Finding the strain along [001] under uniaxial stress that gives SiGeO4 (P2_1/c) the wanted minimum direct gap

For SiGeO4 (P2_1/c), the minimum direct gap should come to 4.554 eV, within 0.007 eV, and the task is to find the strain along [001] under uniaxial stress that does this. Calculations are made with HSE06@PBE in GPAW. Structural relaxation was done beforehand with PBE. The setup allows runs at -1, 0, +1 and +2 %, with no settings in between or beyond these.

The first run, at +2 %, gives 4.468 eV.

The value from the first run, taken at an end of the range, was too low. The settings left to try all lie on the same side of it. Of these, 0 % is next, with a result of 4.558 eV.

This meets the target of 4.554 eV within the tolerance, which ends the search.